Which of 9 crystals that contain oxygen has a band gap of 1.09 eV, within 0.09 eV? The band gap is calculated with optB88-vdW in VASP for one candidate at a time.

Previous calculations provide the mean nearest-neighbour distance for all candidates.

\begin{tabular}{lrr}
\hline
candidate & structure & mean nearest-neighbour distance (Å) \\
\hline
Ba2HfTiO6 & P4/mmm & 2.19 \\
Ga2CdO4 & spinel & 2.05 \\
NbAlO4 & P-4m2 & 1.91 \\
GeO2 & P4\_12\_12 & 1.79 \\
HgO & Pnma & 2.08 \\
CdHgO2 & Pmmn & 2.38 \\
PbTiO3 & P4mm & 2.01 \\
SnO2 & Pbcn & 2.06 \\
LaTiO3 & cubic perovskite & 2.14 \\
\hline
\end{tabular}

For crystals that contain oxygen, previous results indicate that the band gap is mostly smaller where the mean nearest-neighbour distance is larger. The search uses this to select candidates.

For LaTiO3, the first candidate, the calculated band gap is 0.00 eV.

Since the value is too low, PbTiO3 is chosen next for its smaller mean nearest-neighbour distance of 2.01 Å. It yields 1.76 eV.

A straight line through the last two results puts the target at a mean nearest-neighbour distance of about 2.06 Å. Among the crystals left, SnO2 comes nearest, with 2.06 Å, and it gives 1.04 eV.

This crystal meets the target, and the search ends after three runs.